**The ionisation energy of films with (110) faces and a search for a set value**

Among 14 films with (110) faces, we look for one with an ionisation energy of 5.96 eV, to within 0.09 eV. Candidates are calculated one after another with PBE in GPAW.

The band gap of every candidate is already known from earlier calculations. The table lists these values.

| candidate | crystal structure | film | band gap (eV) |
|---|---|---|---|
| ZrO2(110) | I4_1/amd | 7.1 Å | 3.2 |
| LiBiI4(110) | Imma | 12.5 Å | 1.9 |
| Cs2ScInF6(110) | Fm-3m | 10.0 Å | 3.0 |
| In2Si2O7(110) | C2/m | 15.7 Å | 2.1 |
| InAs(110) | zinc blende | 6.5 Å | 0.5 |
| MgSiN2(110) | I-42d | 4.9 Å | 2.0 |
| BaCaCl4(110) | – | 10 Å, Ca at the surface | 4.4 |
| CsKCl2(110) | – | 9 Å, Cs at the surface | 4.0 |
| CdS(110) | zinc blende | 16.8 Å | 1.4 |
| MgZnO2(110) | P4/mmm | 10.7 Å | 1.2 |
| Si4SeO7(110) | – | 12 Å, Se at the surface | 2.9 |
| CdPdO2(110) | Pmna | 5.3 Å | 0.7 |
| SrCa2F6(110) | Immm | 6.5 Å | 6.4 |
| InCuSe2(110) | I-42d | 4.1 Å | 1.2 |

Earlier results hold a useful trend for films with (110) faces. Their ionisation energies mostly rise with their band gaps, so a larger band gap points to a higher ionisation energy, and this guides the choice. First comes CdPdO2(110), whose ionisation energy is 5.12 eV. This is too low, so the next candidate has a larger band gap: In2Si2O7(110), at 2.1 eV. It gives 7.24 eV. Linear estimate for the band gap: about 1.3 eV. The nearest remaining candidate, CdS(110) at 1.4 eV, gives 5.99 eV. After three runs, CdS(110) gives 5.99 eV and meets the target.